Let's search 11 films that contain hafnium for one whose surface energy comes to 1.79 J/m², within 0.07 J/m², calculating one candidate at a time with r2SCAN+rVV10 in the unnamed code. So we start from what earlier calculations give for the mean nearest-neighbour distance of each candidate:

| candidate | crystal structure | film | mean nearest-neighbour distance (Å) |
|---|---|---|---|
| HfGeO4(101) | I4_1/a | 13.2 Å | 1.8156 |
| HfNiGe(110) | half-Heusler | 12.3 Å | 2.4587 |
| Hf2Cd(001) | I4/mmm | 6.9 Å | 3.0663 |
| HfTiSi2Ge2(110) | F222 | 4.3 Å | 2.5663 |
| HfNi3(0001) | R-3m | 12.7 Å | 2.5201 |
| Hf2TiC3(001) | I4/mmm | 13.5 Å | 2.1888 |
| HfTiO4(100) | C2/m | 15.4 Å | 1.9403 |
| ThHfSi2O8(100) | I-4m2 | 3.4 Å | 1.7142 |
| HfO2(010) | Pnma | 9.9 Å | 2.0736 |
| Hf2TaSi2(100) | P4/mbm | 16.9 Å | 2.5689 |
| HfSnO4(010) | Cmmm | 10.4 Å | 2.0153 |

Because earlier results for films that contain hafnium show a larger mean nearest-neighbour distance mostly paired with a higher surface energy, the mean nearest-neighbour distance guides which candidate to try.

1. Our first calculation is for HfNi3(0001), which comes to 2.69 J/m².
2. The value is too high. A crystal with a smaller mean nearest-neighbour distance is taken next, HfSnO4(010) (2.0153 Å), and gives 1.69 J/m².
3. From a straight line through the last two results, we'd want a mean nearest-neighbour distance around 2.0658 Å. That points to HfO2(010) (2.0736 Å), with a result of 1.82 J/m².

That matches 1.79 J/m², so the search ends here after three runs.